Search for a specified formation energy among crystals that contain silicon

This memo describes a search among 12 crystals that contain silicon for one with a formation energy of -2.12 eV/atom, within 0.10 eV/atom. Candidates are calculated one by one with MACE-MPA-0 in MACE 0.3.16. For each candidate, the mean nearest-neighbour distance is already known from previous calculations and is listed below.

```
candidate      structure  mean nearest-neighbour distance (Å)
Li2TiSiO5         P4/nmm                               1.7596
ZrTiSi2           Pmn2_1                               2.5247
TiSi5N8              I-4                               1.7597
W2SiGe              Pmm2                               2.5277
Hf4SiGeSn2O16       Pmmm                               1.9570
ZrTiSi2           P2_1/m                               2.5303
CoNiSi              Amm2                               2.2860
SnSiO4               R3m                               1.7191
NbV2Si6             C222                               2.5011
Zr2SiGeO8             Pm                               1.9213
ScAlSi2O7             C2                               1.7054
ZnSiN2            Pna2_1                               1.8331
```

Previous results for crystals that contain silicon suggest that a larger mean nearest-neighbour distance is mostly accompanied by a higher formation energy. The next candidate is chosen on this basis. For TiSi5N8, the first candidate, the calculated formation energy is -1.02 eV/atom. To lower the result, the next crystal has a smaller mean nearest-neighbour distance: ScAlSi2O7, at 1.7054 Å. Its calculation gives -3.16 eV/atom. A straight line through the last two results puts the target at a mean nearest-neighbour distance of about 1.7318 Å. Of the remaining candidates, SnSiO4 comes nearest (1.7191 Å), and it gives -2.18 eV/atom. This is the crystal in question, and no further candidates are examined.